At which strain along [110] under uniaxial stress does the volume per atom of Ga3In2As5 (I-4m2) come to 24.97 Å³, within 0.01 Å³? This is answered by PBEsol calculations carried out in the unnamed code. Calculations can be carried out only at 0, +0.75, +1.5 and +2.25 %.

At +1.5 %, a value of 24.93 Å³ is obtained.

It is known that stretching a crystal usually gives it more volume. With the current value too low, +2.25 % was therefore chosen next, and 24.99 Å³ was obtained.

The search ends without a match. The results for +1.5 % and +2.25 %, which are adjacent settings, bracket 24.97 Å³, yet both fall outside the tolerance. +2.25 % comes closest, at 24.99 Å³. Linear interpolation places the target at roughly +2.00 %.